## Finding the pressure that gives KHf2InO6 (P4/mmm) a target lattice parameter c

This search asks at which pressure the lattice parameter c of KHf2InO6 (P4/mmm) reaches 8.038 Å, within 0.005 Å. PBEsol calculations in Quantum ESPRESSO answer it. For this question, the data set offers runs at 0, 2.5, 5 and 7.5 GPa and nowhere else.

The first run, at 0 GPa, gives 8.111 Å. Because the value is too high and pressure usually shortens the lattice parameters, the search chooses 5 GPa next. That run returns 8.053 Å. We keep the direction and extend the step to 7.5 GPa, which returns 8.027 Å. The search ends without a match. The target of 8.038 Å lies between the results for the neighbouring settings 5 GPa and 7.5 GPa, yet both miss the tolerance. Of the two, 7.5 GPa comes closest with 8.027 Å. Linear interpolation puts the target at roughly 6.4 GPa.